Screening crystals that contain tin for a target band gap

Among 9 crystals that contain tin, one with a band gap of 1.94 eV, within 0.08 eV, is sought. Calculations with PBE in Quantum ESPRESSO 7.5 are run one candidate at a time. Earlier calculations report the volume per atom for all candidates. The values are collected in the following table.

| candidate | volume per atom (Å³) |
|---|---|
| In2Ag4SnSb (Pmm2) | 22.404 |
| GeSnO4 (F-43m) | 25.200 |
| SrSnS3 (R3m) | 24.662 |
| Zn2SiSnO6 (Cm) | 12.367 |
| Li2ZnSnS4 (Pmn2_1) | 21.876 |
| Zr2SnPbO6 (Pmm2) | 14.874 |
| HfSiGeSnO8 (P-1) | 10.729 |
| Ge3Sn (P3m1) | 26.960 |
| Si2Sn (P6/mmm) | 20.455 |

Earlier results for crystals that contain tin show a trend. Those with a larger volume per atom mostly have a smaller band gap. We use this to guide the choice.

We start with In2Ag4SnSb, which gives 0.00 eV. The value falls short of the target. HfSiGeSnO8, whose volume per atom is smaller at 10.729 Å³, is calculated next. It gives 1.93 eV. This crystal meets the target. The search took two runs.